For Ti4AlN3 (P6_3/mmc), we searched for the biaxial strain in the (0001) plane yielding a mean nearest-neighbour distance of 2.180 Å within 0.002 Å, with each run calculated at the PBEsol level in Quantum ESPRESSO 7.5. Runs can be carried out only at -2, -1, 0, +1 and +2 %, with no intermediate settings.

At 0 %, the initial run returns 2.164 Å.

So far the value is too low. It is known that stretching a crystal usually moves its atoms apart, and the search therefore continues with +2 %, for which we obtain 2.181 Å.

With this result inside the tolerance, the search stops, having taken two runs in total.